# Screening of crystals that contain silicon by elastic constant C11

Of 8 crystals that contain silicon, the one whose elastic constant C11 equals 366.81 GPa to within 10.00 GPa is to be identified. Calculations are done singly, with r2SCAN+D3(BJ) using the unnamed code. The table below lists the formation energy of the candidates, taken from previous calculations.

| candidate | structure | formation energy (eV/atom) |
|---|---|---|
| TiCd2SiO6 | Fm-3m | -2.306 |
| MoSiSn | P3_212 | 0.007 |
| ScSiS3 | P-31m | -1.483 |
| Mg2HfSiO6 | R3 | -3.189 |
| Ba2TiSiO6 | Fm-3m | -3.189 |
| Mg2TiSiO6 | R3 | -3.120 |
| ScSiSe3 | P-31m | -1.227 |
| ScSiTe3 | P-31m | -0.814 |

In earlier work on crystals that contain silicon, crystals with a higher formation energy have mostly shown a lower elastic constant C11. The next candidate is chosen with this in mind.

For ScSiSe3, the first candidate, the calculation gave 107.35 GPa.

As the value is too low, the search moved to a lower formation energy, choosing Mg2HfSiO6 (-3.189 eV/atom). The calculation gave 376.33 GPa.

This identifies the crystal in question, and no further candidates were examined.